Finding the biaxial strain in the (001) plane that gives W2MoSi3Ge3 (I4mm) a wanted volume per atom

Here we search for the biaxial strain in the (001) plane that gives W2MoSi3Ge3 (I4mm) a volume per atom of 13.8 Å³, within 0.1 Å³, using revTPSS in VASP. Keep in mind that runs can be done at -2, -1, 0, +1 and +2 % and nowhere in between.

At +1 %, the first result is 14.3 Å³.

Because stretching a crystal usually gives it more volume, a value that is too high points to -1 %. That run gives 13.8 Å³.

That is close enough to 13.8 Å³, so we stop.